For HfTi4Se7S3 (P3m1), the biaxial strain in the (0001) plane is sought that gives an in-plane stress of 2.046 GPa, with a tolerance of 0.400 GPa. All runs use r2SCAN+D3(BJ) in VASP. No setting other than -2.4, -1.2, +1.2 and +2.4 % can be used in the runs.

At -2.4 % the first result is -3.913 GPa.

At this stage the result is too low, and more stretching needs more tensile stress. Setting -1.2 % is therefore run next. It gives -1.920 GPa.

A straight line through the last two runs reaches the target at about +1.2 %. The nearest available setting is +1.2 %, which gives 1.766 GPa.

The value is within the tolerance, which ends the search after three runs.